The aim here is to find the biaxial strain in the (0001) plane at which the minimum direct gap of KSrCO3F (P-6m2) equals 4.41 eV to within 0.01 eV. The calculations use WC as implemented in ABINIT. Calculations are available only at -3, -2, -1 and 0 %.

The first run, at 0 %, gives 4.35 eV. A value that is too low at the extreme setting of the range leaves only one direction open. The search continued with -1 % and obtained 4.39 eV. Moving further in the same direction, to -3 %, gives 4.44 eV. A straight line through the previous two results crosses the target at about -1.8 %. Taking the nearest available setting, -2 %, yields 4.41 eV. With this result inside the tolerance, the search is complete.